### Picking a crystal from crystals of three elements by its shear modulus

Using PBE in SIESTA 5.4.2, we calculate the shear modulus of 10 crystals of three elements one by one until a value of 42 GPa, within 2 GPa, turns up.

The candidates and their volume per atom, as found in earlier calculations, are these:

| candidate | structure | volume per atom (Å³) |
|---|---|---|
| MgZnSe2 | R-3m | 20.5 |
| In3CoCu | P3m1 | 19.0 |
| Sc3GeSn | Pm-3m | 25.4 |
| La3AlP | Pm-3m | 34.8 |
| NaSbF6 | Fm-3m | 19.2 |
| SrMg2Bi2 | P-3m1 | 33.0 |
| ScInO3 | R32 | 12.7 |
| Cd3HgS4 | P-43m | 25.8 |
| Na6ZnCd2 | C2/m | 28.8 |
| HfNiSi | half-Heusler | 16.1 |

We choose candidates with one rule in mind: in earlier results for crystals of three elements, those with a larger volume per atom mostly had a lower shear modulus.

First up is La3AlP, which gives 28 GPa. That's too low, so next is a crystal with a smaller volume per atom: SrMg2Bi2, at 33.0 Å³. It gives 23 GPa. SrMg2Bi2 does not follow the rule of thumb: its result lies further from the target. Other things besides the volume per atom matter, and the search continues. Because the result is too low, Na6ZnCd2 is calculated next. Its volume per atom of 28.8 Å³ is smaller, and it yields 6 GPa. This step, to Na6ZnCd2, went against the expected trend and away from the target. So the volume per atom is only part of the picture, and the search continues. Because the result is too low, In3CoCu is calculated next. Its volume per atom of 19.0 Å³ is smaller, and it yields 42 GPa. That matches the target within the tolerance. This crystal is the one we were looking for.